### Finding the biaxial strain in the (10-10) plane that gives Al5InSb6 (P31m) a chosen mean nearest-neighbour distance

My aim was to find the biaxial strain in the (10-10) plane for which the mean nearest-neighbour distance of Al5InSb6 (P31m) comes to 2.7008 Å with an accuracy of 0.0030 Å. I did this with AM05 in SIESTA 5.4.2. Only -2.4, -1.2, 0, +1.2 and +2.4 % could be used as settings in my runs.

For a starting point I chose 0 %. This gave 2.6897 Å.

The value so far was too low. Since stretching a crystal usually moves its atoms apart, I moved to +1.2 %, which gave 2.7000 Å.

That is close enough to the target of 2.7008 Å, and the search ended after two runs.